### The estimated Vickers hardness of crystals of space group I-4m2 and a search for a set value

Among 11 crystals of space group I-4m2, we look for one with an estimated Vickers hardness of 11.56 GPa, to within 0.20 GPa. Candidates are calculated one after another with PBEsol in VASP 6.6.1.

Table: bulk modulus for each candidate, taken from earlier calculations.

| candidate | bulk modulus (GPa) |
|---|---|
| Al2GaAs3 | 71 |
| Al3As2P | 77 |
| In3As2P | 59 |
| Ga3As2P | 74 |
| Al5Sb2P3 | 71 |
| Al5As2P3 | 81 |
| Al3AsP2 | 82 |
| Ga2BP3 | 105 |
| AlGa2As2N | 91 |
| AlB2SbP2 | 110 |
| Ga2InSb2As | 52 |

For crystals of space group I-4m2, earlier results link bulk modulus and estimated Vickers hardness: where the bulk modulus is higher, the estimated Vickers hardness is mostly higher. This trend guides the choice. The first candidate is Al2GaAs3, with an estimated Vickers hardness of 6.13 GPa. Below the target: the next choice is AlB2SbP2, with a higher bulk modulus of 110 GPa, giving 11.54 GPa. Its value matches the target of 11.56 GPa within the tolerance, so this is the crystal we were looking for.